## Finding the biaxial strain in the (010) plane that gives IrRu3O8 (Cmmm) the wanted volume per atom

We're searching for the biaxial strain in the (010) plane that gives IrRu3O8 (Cmmm) a volume per atom of 10.54 Å³, plus or minus 0.03 Å³, by running PBE in VASP at several settings. The set of possible runs is limited to -2, -1, 0, +1 and +2 %.

Our first setting is 0 %, and it gives 10.72 Å³. The value so far is too high. We know that stretching a crystal usually gives it more volume, so the next setting should lie on the side that corrects this. That points to −1 %, which gives 10.56 Å³. This is close enough to the target of 10.54 Å³, and we can stop.